## Selection from crystals with the cubic perovskite structure by effective electron mass

To find which of 11 crystals with the cubic perovskite structure reaches an effective electron mass of 0.241 mₑ within 0.020 mₑ, the effective electron mass is calculated for one candidate after another with TPSS in VASP.

The table lists the minimum direct gap of every candidate, taken from earlier calculations.

| candidate | minimum direct gap (eV) |
|---|---|
| CsBaI3 | 4.126 |
| KPbF3 | 3.231 |
| HfSnO3 | 1.756 |
| SrZrO3 | 3.777 |
| YBO3 | 3.686 |
| NaGeI3 | 0.468 |
| RbGeI3 | 0.612 |
| CaZrO3 | 3.811 |
| CsSrI3 | 4.262 |
| MgZrO3 | 1.183 |
| BaZrO3 | 3.531 |

Among crystals with the cubic perovskite structure, a larger minimum direct gap mostly goes with a larger effective electron mass, according to earlier results. The search uses this. The search starts with KPbF3, which gives 0.764 mₑ. Since the value is above the target, a candidate with a smaller minimum direct gap follows: NaGeI3, at 0.468 eV. Result: 0.085 mₑ. From the last two points, a linear estimate points to a minimum direct gap of roughly 1.103 eV. MgZrO3, with 1.183 eV, is the nearest candidate left. Its result is 0.245 mₑ. This is the crystal sought, and the search ends.